# A search through crystals that contain bromine for a given volume per atom

One of 11 crystals that contain bromine is wanted with a volume per atom of 39.6 Å³, within 0.7 Å³. Candidates are calculated one at a time with PBE, using GPAW. Each candidate comes with a known mean atomic mass, collected in the table below.

```
candidate   structure  mean atomic mass (u)
Rb2CaZnBr6      Fm-3m                  75.6
K4Br3Cl          Cmmm                  53.9
Na4Br3Cl        Pm-3m                  45.9
LiBr        rock salt                  43.4
Cs2GePbBr6     P4/mmm                 102.5
KLaBrCl3          R3m                  60.7
Na3I2Br         P-3m1                  67.1
K3BrCl2          P3m1                  44.7
Ni2BrN           P3m1                  52.8
CsBa2AsBr2      P-6m2                 107.0
KZrPBr2         P-6m2                  64.2
```

Among crystals that contain bromine, the mean atomic mass and the volume per atom tend to rise together in earlier results, so a higher mean atomic mass points to a larger volume per atom. This helps decide where to look.

1. First in line is CsBa2AsBr2, with a calculated volume per atom of 42.4 Å³.
2. The value lies above the target. A lower mean atomic mass is needed, and Cs2GePbBr6, with 102.5 u, gives 39.6 Å³.

That falls inside the tolerance, so this is the crystal the search set out to find.